Finding the strain along [110] under uniaxial stress that gives CdSn3Pb2Te6 (P4/mmm) a chosen uniaxial stress

At what strain along [110] under uniaxial stress does the uniaxial stress of CdSn3Pb2Te6 (P4/mmm) come to 0.58 GPa, within 0.10 GPa? To answer this, we carried out PBEsol calculations with Quantum ESPRESSO 7.5. Runs could be performed only at -1, -0.5, +0.5 and +1 %.

A first run at +1 % gives 1.11 GPa.

Our value is too high. We know that more stretching needs more tensile stress, so the next setting to try is +0.5 %, and it yields 0.55 GPa.

The run at +0.5 % gives 0.55 GPa, which is close enough to 0.58 GPa. This took two runs in all.

An interpolation between the runs places the exact target of 0.58 GPa at about +0.527 %.